# Which of the crystals that contain aluminium has the wanted elastic constant C33

This search looks among 12 crystals that contain aluminium for one with an elastic constant C33 of 71 GPa, within 8 GPa. Candidates are calculated one by one with r2SCAN in VASP. For each candidate, earlier calculations provide the mean nearest-neighbour distance. These values are given in the table.

| candidate | mean nearest-neighbour distance (Å) |
|---|---|
| AlBP2 (R3m) | 2.083 |
| ScAl2N3 (I-4m2) | 1.942 |
| AlIn2Sb3 (P3m1) | 2.752 |
| AlN (wurtzite) | 1.887 |
| AlIn4Sb5 (I-4m2) | 2.794 |
| AlAg (R-3m) | 2.790 |
| AlIn2N3 (I-4m2) | 2.039 |
| AlGaInSb3 (P3m1) | 2.691 |
| AlIn2AsP2 (P3m1) | 2.478 |
| Al3As2P (I-4m2) | 2.419 |
| Al3GaH12 (R-3m) | 1.713 |
| AlInAs2 (P3m1) | 2.504 |

We choose candidates using a trend in earlier results for crystals that contain aluminium. In these, the elastic constant C33 is mostly lower when the mean nearest-neighbour distance is larger. The search begins with AlInAs2. Its elastic constant C33 is 139 GPa. Too high. A crystal with a larger mean nearest-neighbour distance is next. AlAg has 2.790 Å and gives 204 GPa. This goes against the rule of thumb. AlAg moved the result away from the target, so other factors besides the mean nearest-neighbour distance matter. The search continues. Since the value is too high, we move to a larger mean nearest-neighbour distance. The candidate is AlIn4Sb5 (2.794 Å), which gives 67 GPa. This crystal meets the target. The search took three runs.